Calculations with PBEsol in GPAW determine which pressure brings the density of Ti2FeSe2S2 (C2/m) to 5.80 g/cm³, within 0.05 g/cm³. For this search, runs are limited to 0, 5, 10 and 20 GPa.

Run 1 is made at 0 GPa. Result: 5.66 g/cm³. 10 GPa is chosen next because the value so far is too low and pressure raises the density. It gives 6.08 g/cm³.

A straight line through the last two runs reaches the target at about 3.3 GPa. The nearest available setting is 5 GPa, which gives 5.89 g/cm³. The target of 5.80 g/cm³ lies between the results for 0 GPa and 5 GPa, two neighbouring settings, but neither result is within the tolerance. The search ends without a match. The closest result is 5.89 g/cm³, from 5 GPa. A straight line between the two results reaches 5.80 g/cm³ at about 3.0 GPa.

All runs are collected in the following table in chronological order.

```json
[
  {"pressure (GPa)": 0, "density (g/cm³)": 5.66},
  {"pressure (GPa)": 10, "density (g/cm³)": 6.08},
  {"pressure (GPa)": 5, "density (g/cm³)": 5.89}
]
```